Which of 11 crystals of space group Cm has a minimum optical phonon frequency of 31 cm⁻¹, within 2 cm⁻¹? The minimum optical phonon frequency is calculated with SevenNet-0+D3(BJ) in SevenNet, one candidate at a time.

For each candidate, the volume per atom is known from earlier calculations:

| candidate | volume per atom (Å³) |
|---|---|
| Bi3SbTe4S2 | 30.22 |
| Hf4SN4O | 19.86 |
| AlGaSe3 | 22.15 |
| In3TeSeS | 30.26 |
| Sb4Te5Se | 30.53 |
| Sc2SiGeO7 | 12.11 |
| AlIn6As6P | 27.01 |
| La2SiGeO7 | 15.30 |
| Sn3Se4S2 | 23.91 |
| ZnSn7O8 | 16.85 |
| Y2SiGeO7 | 13.76 |

In earlier results for crystals of space group Cm, volume per atom and minimum optical phonon frequency mostly move in opposite directions, a larger volume per atom coming with lower values of minimum optical phonon frequency. The next candidate is chosen accordingly.

The first result, for AlGaSe3, is 51 cm⁻¹.

This is above the target. A candidate with a larger volume per atom should help, and AlIn6As6P has one, at 27.01 Å³. Its result is 39 cm⁻¹.

Through the last two results, a straight line meets the target near a volume per atom of 30.25 Å³. In3TeSeS, with 30.26 Å³, is closest of those left and gives 11 cm⁻¹.

That is too low, so a crystal with a smaller volume per atom comes next: Bi3SbTe4S2, with 30.22 Å³. It gives 31 cm⁻¹.

This is the crystal that was looked for, and the search ends.